Using r2SCAN+D3(BJ) in VASP 6.6.1, we search for the thickness of a film with (001) faces that gives NaF (rock salt) a band gap of 6.570 eV, within 0.008 eV. Before these calculations, the structures were relaxed with a different method, LDA. The choice is limited to 4.5, 6.8, 9 and 11.3 Å, because runs were possible only at these settings.

The search begins at 6.8 Å, and the result there is 6.657 eV. This lies above the target. To find out which way to go, a second run is made at 9 Å, and it gives 6.707 eV. Because the last step went the wrong way, the next run is at 4.5 Å instead. The result is 6.573 eV. This is within the tolerance, so the search ended after three runs.

The complete set of runs, in the order in which they were made, is shown in the table below.

```
thickness (Å)  band gap (eV)
6.8                    6.657
9                      6.707
4.5                    6.573
```